# Selecting crystals that contain antimony by density

Among 13 crystals that contain antimony, the target is a density of 5.73 g/cm³ to within 0.08 g/cm³. Calculations use PBE+D3(BJ) in the unnamed code and treat one candidate at a time.

The mean atomic mass of each candidate, known beforehand, is listed here.

| candidate | mean atomic mass (u) |
|---|---|
| InSb3Te2Se3S (Cm) | 100.43 |
| SbAsTe2Se (R3m) | 106.17 |
| BiSb3Te5Se (R3m) | 129.12 |
| ScSbTe3 (P2/m) | 109.90 |
| AlB2Sb3 (P-6m2) | 68.98 |
| CuSbCl4 (P2/m) | 54.52 |
| Sb4Te3Se3 (C2/m) | 110.68 |
| InSb3S6 (R3m) | 67.25 |
| BiSb3Te3Se2S (Cm) | 114.71 |
| InSb3Se6 (R3m) | 95.39 |
| BiSb3Te5S (Cm) | 124.43 |
| AlSbTeSe2 (R3m) | 86.86 |
| InSb3Te6 (R3m) | 124.57 |

For crystals that contain antimony, earlier results indicate that the density is mostly higher where the mean atomic mass is higher. The choice of candidates follows this trend.

The first candidate is InSb3Te6, with a density of 6.65 g/cm³. The result exceeds the target. Moving to a lower mean atomic mass, we take InSb3Te2Se3S (100.43 u), which gives 5.93 g/cm³. A straight line through the last two results puts the target at a mean atomic mass of about 93.72 u. Of the remaining crystals, InSb3Se6 comes nearest (95.39 u) and gives 6.10 g/cm³. The result for InSb3Se6 departs from the expected trend, which shows that the mean atomic mass is only a rough guide. The search proceeds. Since the value is above the target, the next candidate has a lower mean atomic mass: AlSbTeSe2 at 86.86 u, giving 5.69 g/cm³. This value matches the target of 5.73 g/cm³ within the tolerance, so the search ends with this crystal.